## Matching a target volume per atom among crystals of space group Amm2 that contain hydrogen

To find which of 8 crystals of space group Amm2 that contain hydrogen came to a volume per atom of 8.8 Å³, within 0.1 Å³, candidates were calculated singly in UPET with PET-MAD-S 1.6. Below, the already known mean atomic mass is listed for every candidate.

| candidate | mean atomic mass (u) |
|---|---|
| Li3AgPd2H4 | 35 |
| Zr2SnPbH6 | 51 |
| NaLiB2H8 | 5 |
| SnH5CI3N2 | 45 |
| LiAg3Pd2H4 | 55 |
| Mg4H7F | 10 |
| MgZnH3F | 19 |
| MgCuH3F | 18 |

Among crystals of space group Amm2 that contain hydrogen, a higher mean atomic mass had mostly gone with a larger volume per atom in earlier results. The choice was guided by this. LiAg3Pd2H4 was calculated first. Its volume per atom was 11.2 Å³. Since the value exceeded the target, the next candidate was SnH5CI3N2, with a lower mean atomic mass of 45 u. Its result was 21.4 Å³. The result for SnH5CI3N2 moved away from the target, against the rule of thumb, so the mean atomic mass was not all that counted. To bring the value down, NaLiB2H8 was calculated next, its mean atomic mass being 5 u and thus lower. The result was 8.8 Å³. This crystal matched the target of 8.8 Å³, and the search was ended after three runs.